## Ionisation energy among films with (001) faces

We search 16 films with (001) faces for an ionisation energy of 5.07 eV, within 0.10 eV, calculating one candidate at a time with PBE in GPAW.

The table below lists the band gap of each candidate from earlier calculations.

| candidate | crystal structure | film | band gap (eV) |
|---|---|---|---|
| Ti2Ge3O10(001) | – | 7 Å, Ti at the surface | 1.6 |
| SiGeO4(001) | P2_1/c | 7.1 Å | 3.0 |
| Na3HF2(001) | C2/m | 6.3 Å | 4.0 |
| Mg2ZnSnO4(001) | – | 9 Å, Sn at the surface | 1.9 |
| CdSe2(001) | Pa-3 | 6.7 Å | 0.8 |
| NaBiO2(001) | C2/c | 4.8 Å | 2.4 |
| CdSbS2Cl(001) | Pnma | 6.4 Å | 1.2 |
| CsGaS2(001) | C2/c | 5.5 Å | 2.8 |
| Co2SbAsS2(001) | P2_1 | 11.5 Å | 0.2 |
| Ba2PbO4(001) | I4/mmm | 6.7 Å | 1.5 |
| WSBr(001) | F-43m | 10.1 Å | 0.7 |
| Sc2AlN3(001) | Immm | 9.2 Å | 0.9 |
| NaCl(001) | rock salt | 14.0 Å | 5.0 |
| Nb3N5(001) | Cmcm | 15.5 Å | 1.0 |
| BiAsO4(001) | I4_1/a | 8.9 Å | 2.5 |
| TiO2(001) | C2/m | 19.0 Å | 2.5 |

For films with (001) faces, earlier results indicate that the ionisation energy is mostly higher where the band gap is larger. The choice of candidates follows this.

The search begins with Co2SbAsS2(001). Its ionisation energy is 4.80 eV.

The value is too low, so we turn to CdSe2(001), whose band gap is larger at 0.8 eV. Its result is 5.07 eV.

This result lies within the tolerance, so this crystal is the one looked for.